### Matching a set maximum zone-centre phonon frequency without LO shift within a group of crystals of space group R-3m

Which of 13 crystals of space group R-3m has a maximum zone-centre phonon frequency without LO shift of 192 cm⁻¹, within 20 cm⁻¹? The maximum zone-centre phonon frequency without LO shift is calculated for one candidate at a time, with SevenNet-0 in SevenNet 0.13.0. Earlier calculations give the mean nearest-neighbour distance of each candidate. The table below lists them.

| candidate | mean nearest-neighbour distance (Å) |
|---|---|
| WB3 | 1.880 |
| ScCuF4 | 2.161 |
| LiSbSe2 | 2.854 |
| MgGeO2 | 2.184 |
| MgHgS2 | 2.407 |
| Zr3Nb2N5 | 2.256 |
| BaReF6 | 2.091 |
| Ti3Nb2N5 | 2.156 |
| ScAuF4 | 2.190 |
| ScAgF4 | 2.178 |
| AlAu | 2.692 |
| TiMoN2 | 2.095 |
| LaY4As5 | 2.941 |

Among crystals of space group R-3m, a larger mean nearest-neighbour distance mostly goes with a lower maximum zone-centre phonon frequency without LO shift, according to earlier results. The search made use of this.

The first calculation, for MgHgS2, gives 385 cm⁻¹.

The value is too high. The search moves to a larger mean nearest-neighbour distance. AlAu, with 2.692 Å, gives 240 cm⁻¹.

By a linear estimate, the target lies at a mean nearest-neighbour distance of about 2.786 Å. The nearest candidate left is LiSbSe2 (2.854 Å). It gives 217 cm⁻¹.

This exceeds the target. LaY4As5 is chosen next, since its mean nearest-neighbour distance of 2.941 Å is larger. The result is 184 cm⁻¹.

This crystal is the one sought. The search needed four runs in total.